## Finding a crystal among crystals that contain magnesium that has the wanted band gap

We looked for a crystal with a band gap of 4.5 eV, give or take 0.2 eV, among 12 crystals that contain magnesium. Candidates were calculated one by one with PBE0 in VASP. Before these calculations, all structures had been relaxed with PBE. For each candidate, the mean atomic mass is already available:

| candidate | mean atomic mass (u) |
|---|---|
| LiMgVO4 (Cmcm) | 20.88 |
| MgZn2Te3 (P3m1) | 89.64 |
| MgS (wurtzite) | 28.18 |
| Mg2Si (antifluorite) | 25.56 |
| MgF2 (fluorite) | 20.77 |
| MgTe (wurtzite) | 75.95 |
| MgCdHg2Te3S (Pm) | 119.09 |
| Mg4TeSe2S (P3m1) | 51.85 |
| Mg2Zn2TeSe3 (P3m1) | 67.99 |
| SrMg2N2 (P-3m1) | 32.85 |
| Mg4TeSe3 (P-43m) | 57.72 |
| Mg3SnPb2Se6 (C2/m) | 89.99 |

In earlier results for crystals that contain magnesium, the ones with a higher mean atomic mass have mostly had a smaller band gap. We use this to pick the next candidate.

The first candidate is Mg3SnPb2Se6, with a band gap of 1.8 eV. The result is below the target, so the next candidate should have a lower mean atomic mass. Mg4TeSe2S, with 51.85 u, comes out at 3.1 eV. That is too low, so next comes a crystal with a lower mean atomic mass: SrMg2N2, at 32.85 u. It gives 3.5 eV. Since that is too low, we pick MgF2, whose mean atomic mass is lower at 20.77 u. Its result is 9.1 eV. Drawing a straight line through the last two points, the target should sit near a mean atomic mass of 30.69 u. MgS is nearest among those left, with 28.18 u, and comes out at 5.2 eV. After five runs, the search ends without a match. Going by the results so far and the rule behind the search, the crystal we want should have a mean atomic mass between 28.18 u and 32.85 u, but none of the untried candidates falls in that range. The nearest result was MgS's, at 5.2 eV.